Problem: for ZrTiCu2 (P4mm), which biaxial strain in the (001) plane brings the volume per atom to 15.302 Å³ within 0.006 Å³? Each trial is an EAM calculation in LAMMPS 22 Jul 2025. The available settings are limited to -0.5, 0, +0.5 and +1 %.

A first run at 0 % yields 15.343 Å³.

So far the result is too high, and stretching a crystal usually gives it more volume. This points to −0.5 %, which gives 15.305 Å³.

This lies within the tolerance, so the search ends after two runs.